# Finding the pressure that gives Mg2ZnCdO4 (P4/mmm) a set band gap

At which pressure would the band gap of Mg2ZnCdO4 (P4/mmm) come to 0.345 eV, within 0.007 eV? We answered this with RPBE runs in ABINIT. All structures had first been relaxed with PBEsol. The available runs covered 0, 3, 6 and 12 GPa and no other settings.

The search began at 0 GPa, with a result of 0.306 eV. Because the first run, at an extreme setting, already gave a value that was too low, the search could only move in one direction. 6 GPa came next and gave 0.378 eV. A linear estimate from the last two runs put the target near 3.2 GPa, so we ran at 3 GPa, the closest setting available. It gave 0.343 eV. This was within the tolerance, and the search ended after three runs.

The following table records each run in the sequence in which it was performed.

```
pressure (GPa)  band gap (eV)
0                       0.306
6                       0.378
3                       0.343
```